Search over biaxial strain in the (001) plane for a target density in Ta2NbSi6 (C222)

This search looks for the biaxial strain in the (001) plane that brings the density of Ta2NbSi6 (C222) to 7.81 g/cm³ within 0.03 g/cm³. All runs use PBE in VASP. The available settings were limited to -2, -1, 0, +1 and +2 %.

The search begins at −2 %, with a result of 8.10 g/cm³. It is known that stretching a crystal usually lowers its density. With the current value too high, this points to −1 %, and the result there is 7.96 g/cm³. The last two runs, joined by a straight line, point to about +0.1 %. The run is made at 0 %, the nearest available setting, with a result of 7.83 g/cm³. Here the target of 7.81 g/cm³ is met within the tolerance, after three runs in total.